## Adjusting biaxial strain in the (0001) plane to reach a chosen volume per atom in TiNb3Al2C2 (P3m1)

Task: set the biaxial strain in the (0001) plane so that the volume per atom of TiNb3Al2C2 (P3m1) is 14.318 Å³, within 0.030 Å³. Method: PBEsol. Program: GPAW 26.7.0. Calculations can be done at -1.2, 0, +1.2 and +2.4 % and at no other setting.

Run 1 is at 0 %. It gives 14.119 Å³. The value so far is too low. Since stretching a crystal usually gives it more volume, the next setting is +2.4 %. It gives 14.540 Å³. Drawing a straight line through the last two results points to about +1.1 %. The next run is at +1.2 %, the nearest possible. It gives 14.333 Å³. The result is close enough to the target. No further run is needed.